The pressure at which the volume per atom of PbBi5 (P-62m) reaches 29.889 Å³, within 0.100 Å³, is determined from PBE+D3 calculations performed with CP2K 2026.2. The search was confined to the discrete settings 0, 1.5, 3, 4.5 and 6 GPa.

At 0 GPa, a value of 31.368 Å³ is obtained.

Because pressure lowers the volume per atom and the current value was too high, 3 GPa was chosen for the next run, giving 29.825 Å³.

The target of 29.889 Å³ is thus met within the tolerance, and no further runs were required.